The task is to find, among 12 crystals of space group P-3m1 that contain sulfur, a crystal whose maximum zone-centre phonon frequency without LO shift is 223.5 cm⁻¹ within 5.0 cm⁻¹. I run PET-MAD-S 1.6+D3(BJ) in UPET for one candidate after another.

For each candidate, the volume per atom is known from earlier work, and I collect the values in the following table.

```json
[
  {"candidate": "TiSnS4", "volume per atom (Å³)": 21.1},
  {"candidate": "Bi3Te2S", "volume per atom (Å³)": 32.2},
  {"candidate": "LiSbS2", "volume per atom (Å³)": 20.1},
  {"candidate": "TiSn2Se2S4", "volume per atom (Å³)": 22.8},
  {"candidate": "HfSeS", "volume per atom (Å³)": 23.7},
  {"candidate": "WSeS", "volume per atom (Å³)": 19.3},
  {"candidate": "HfSnSe2S2", "volume per atom (Å³)": 24.1},
  {"candidate": "Hf3Se2S4", "volume per atom (Å³)": 23.3},
  {"candidate": "In2SeS", "volume per atom (Å³)": 27.8},
  {"candidate": "Na3LiS4", "volume per atom (Å³)": 19.8},
  {"candidate": "GaInSeS", "volume per atom (Å³)": 25.2},
  {"candidate": "SnSeS", "volume per atom (Å³)": 24.4}
]
```

I choose the candidates using a trend from earlier results: among crystals of space group P-3m1 that contain sulfur, the maximum zone-centre phonon frequency without LO shift is mostly lower where the volume per atom is larger.

I begin the search with TiSn2Se2S4 and obtain 352.1 cm⁻¹. Too high. The next candidate should have a larger volume per atom, so I pick Bi3Te2S (32.2 Å³), which gives 221.1 cm⁻¹. This is the crystal I was looking for, so the search ends after two runs.